We want the biaxial strain in the (001) plane at which the band gap of Al5GaN6 (Cm) comes to 4.994 eV, give or take 0.020 eV, and we are finding it with HSE06@PBE in GPAW. The crystal structures were relaxed beforehand with PBE. For now, the set of settings we can run is limited to -2, -1, 0, +1 and +2 %.

We started at 0 % and got 4.900 eV. This falls short of the target, and a single run gives no direction, so we added a run at −2 %. The result is 5.082 eV. The linear estimate from the two most recent runs is about −1.0 %, so we went to the nearest available setting, −1 %. That gives 4.998 eV. The target is reached at −1 %, with a result of 4.998 eV. In all, the search needed three runs.